Target: a density of states near the Fermi level of 1.07 states/eV per atom, within 0.04 states/eV per atom. Candidates: 16 crystals of space group P-3m1 that contain ruthenium. Method: PBE in VASP, one crystal per run. The candidates and their known mean atomic mass are listed below.

<table>
<tr><th>candidate</th><th>mean atomic mass (u)</th></tr>
<tr><td>Rb2RuF6</td><td>43</td></tr>
<tr><td>CoRu4</td><td>93</td></tr>
<tr><td>Pt2Ru3</td><td>139</td></tr>
<tr><td>Co2NiRu3</td><td>80</td></tr>
<tr><td>Co3Ni2Ru</td><td>66</td></tr>
<tr><td>Cu2Ru3</td><td>86</td></tr>
<tr><td>PtRu4</td><td>120</td></tr>
<tr><td>Al3CoRu2</td><td>57</td></tr>
<tr><td>TaRu3N4</td><td>68</td></tr>
<tr><td>RhRu</td><td>102</td></tr>
<tr><td>RuMoN2</td><td>56</td></tr>
<tr><td>Ni2RuSi6</td><td>43</td></tr>
<tr><td>Al3RhRu2</td><td>64</td></tr>
<tr><td>Hf4Ru2BN</td><td>118</td></tr>
<tr><td>IrRu4</td><td>119</td></tr>
<tr><td>Al2CuRu3</td><td>70</td></tr>
</table>

In earlier results for crystals of space group P-3m1 that contain ruthenium, candidates with a higher mean atomic mass mostly showed a higher density of states near the Fermi level. That trend guides the selection here.

First up is Pt2Ru3, with a calculated density of states near the Fermi level of 1.41 states/eV per atom.

Since the value is too high, the next choice is RhRu, whose mean atomic mass of 102 u is lower. It yields 1.07 states/eV per atom.

This crystal meets the target of 1.07 states/eV per atom within the tolerance, so it is the one we were looking for, found after two runs.